This search looks for the biaxial strain in the (0001) plane that gives MoTeSe (R3m) a band gap of 0.566 eV ± 0.007 eV. The runs are made with LDA in Quantum ESPRESSO 7.5. The available settings are limited to -1, 0, +1 and +2 %.

The first run is at 0 % and gives 0.514 eV. The result is too low, and one run cannot show the direction. So the next run is at +2 %, which gives 0.435 eV. A linear estimate from the last two runs puts the target at about −1.3 %. The closest setting on offer is −1 %. It gives 0.569 eV. The result is close enough to the target. No further runs are needed.